The task is to find a strain along [0001] under uniaxial stress for SiC (P6_3mc). At that strain along [0001] under uniaxial stress, the basal-plane lattice thermal conductivity at 300 K should be 376 W/(m K), within 3 W/(m K). Calculations with PET-OMAD-S in UPET 0.3.1 answer this. The settings at which a calculation may be performed are restricted to -0.8, 0, +0.8 and +1.6 %.

At +0.8 %, the first run yields 386 W/(m K).

This is too high. One run does not show which way to go. So the second run is at −0.8 %. It gives 417 W/(m K).

Draw a straight line through the last two results. It meets the target near +1.32 %. The closest setting is +1.6 %, which gives 370 W/(m K).

No setting meets the target of 376 W/(m K). The target lies between the results for +0.8 % and +1.6 %. These two settings are neighbours. Neither result is within the tolerance. The closest is +1.6 %, at 370 W/(m K). A straight line between the two results reaches 376 W/(m K) at about +1.30 %.